Finding the biaxial strain in the (001) plane that brings SnO2 (P4_2/mnm) to a chosen maximum zone-centre phonon frequency without LO shift

At which biaxial strain in the (001) plane does the maximum zone-centre phonon frequency without LO shift of SnO2 (P4_2/mnm) reach 805.8 cm⁻¹, within 4.0 cm⁻¹? Calculations with rigid-ion Morse in LAMMPS 22 Jul 2025 answer this. Each candidate setting must come from this list: 0, +1.2, +2.4 and +3.6 %.

A first calculation at 0 % yields 857.4 cm⁻¹. The search starts at an extreme setting, and the value there is too high. That leaves only one direction to go. Setting +2.4 % comes next and yields 804.0 cm⁻¹. This one is within the tolerance, and the search finishes. To reach precisely 805.8 cm⁻¹, interpolation between the runs suggests a setting of about +2.32 %.